We search 11 crystals that contain chlorine for an elastic constant C33 of 12 GPa, within 3 GPa, and calculate the elastic constant C33 for one candidate at a time with PET-OMAD-S in UPET.

Earlier calculations supply the mean nearest-neighbour distance for all candidates, and I list them here.

| candidate | mean nearest-neighbour distance (Å) |
|---|---|
| K4PCl (R-3m) | 3.172 |
| ScH2Cl (P6/mmm) | 2.133 |
| Ca2NCl (R-3m) | 2.541 |
| Ba2NCl (R-3m) | 2.898 |
| LaTlAsCl (R3m) | 2.959 |
| Cs2InTlCl6 (P4/mmm) | 2.861 |
| Ca6P3Br2Cl (P31m) | 2.802 |
| Na2InCl3 (P-3m1) | 2.867 |
| Sr2NCl (R-3m) | 2.717 |
| CsCuICl (P4/mmm) | 2.929 |
| Na2HCl (P4/mbm) | 2.493 |

The choice follows a trend from earlier results. In crystals that contain chlorine, the elastic constant C33 is mostly lower when the mean nearest-neighbour distance is larger.

We start with Na2InCl3, whose elastic constant C33 comes out at 44 GPa.

Since the last value is too high, the next candidate is LaTlAsCl, with a larger mean nearest-neighbour distance of 2.959 Å. We obtain 26 GPa.

To bring the result down, we look for a crystal with a larger mean nearest-neighbour distance. K4PCl, at 3.172 Å, gives 10 GPa.

The search stops here, after three runs, because this crystal meets the target closely enough.